Among 11 crystals of four elements, one with an elastic constant C12 of 22 GPa, within 1 GPa, is sought. The elastic constant C12 is calculated for one candidate at a time at the optB88-vdW level with CP2K.

For each candidate, the volume per atom obtained in earlier calculations is summarised in the table below.

<table>
<tr><th>candidate</th><th>volume per atom (Å³)</th></tr>
<tr><td>GeSb2Te2S2 (R3m)</td><td>28.05</td></tr>
<tr><td>CsKHCl (P4mm)</td><td>33.02</td></tr>
<tr><td>WMoTe2Se2 (P-6m2)</td><td>24.01</td></tr>
<tr><td>AlIn2Sb2P (I-4m2)</td><td>31.10</td></tr>
<tr><td>HgSiPN (P3m1)</td><td>17.81</td></tr>
<tr><td>YScAlN3 (P3m1)</td><td>11.54</td></tr>
<tr><td>AlGaInSb3 (P3m1)</td><td>32.61</td></tr>
<tr><td>WSnSe2S2 (P3m1)</td><td>22.71</td></tr>
<tr><td>BiSbTe2Se (R3m)</td><td>33.65</td></tr>
<tr><td>InSnPBr (R3m)</td><td>28.37</td></tr>
<tr><td>WMoSe2S2 (P3m1)</td><td>19.75</td></tr>
</table>

In previous results for crystals of four elements, the volume per atom and the elastic constant C12 tend to move in opposite directions, so a larger volume per atom is taken to indicate a lower elastic constant C12 when candidates are selected. YScAlN3 is calculated first and gives 129 GPa. The result lies above the target, and the next candidate is therefore BiSbTe2Se, whose volume per atom is larger at 33.65 Å³. A value of 18 GPa is obtained. The target is estimated at a volume per atom of about 32.85 Å³ by a straight line through the last two points, and CsKHCl, with 33.02 Å³, is the closest remaining choice. It gives 13 GPa. Against the rule of thumb, CsKHCl gives a value further from the target. The volume per atom is therefore not the only relevant factor, and further candidates are examined. A smaller volume per atom is sought next because the value is too low, and AlIn2Sb2P, with a volume per atom of 31.10 Å³, gives 21 GPa. This result is within the tolerance, so this crystal was identified as the one sought.